This search runs through 13 crystals of space group I-4m2, one PET-MAD-S 1.6 calculation in UPET at a time, until a lattice thermal conductivity at 300 K of 57.7 W/(m K), within 2.0 W/(m K), turns up. From earlier calculations, the transverse speed of sound of each candidate is known. The values are as follows.

| candidate | transverse speed of sound (km/s) |
|---|---|
| Cd2HgSeS2 | 1.53 |
| MgZn2SeS2 | 2.71 |
| Mg3SeS2 | 2.80 |
| Ga2InAsP2 | 2.87 |
| Al2GaSb2As | 2.67 |
| GaIn2SbAs2 | 2.21 |
| GaIn2As2P | 2.45 |
| MgZn4O5 | 2.84 |
| GaB2P3 | 5.40 |
| Zn3Cd2SeS4 | 2.22 |
| Al3Sb2As | 2.81 |
| Ga2InSb2As | 2.24 |
| MgZn4Te5 | 2.03 |

The search draws on a trend in earlier results for crystals of space group I-4m2. Those with a higher transverse speed of sound mostly show a higher lattice thermal conductivity at 300 K. For Ga2InSb2As, the first candidate, the calculation returns 11.0 W/(m K). To raise the value, we try Ga2InAsP2, with a transverse speed of sound of 2.87 km/s, which is higher. It returns 30.0 W/(m K). Too low. We turn to GaB2P3, whose transverse speed of sound is higher at 5.40 km/s, and obtain 92.7 W/(m K). After three runs, the search ends without a match. The results so far and the rule that guides the search put the transverse speed of sound of the wanted crystal between 2.87 km/s and 5.40 km/s, yet none of the untried candidates falls in that range. The closest result belongs to Ga2InAsP2, at 30.0 W/(m K).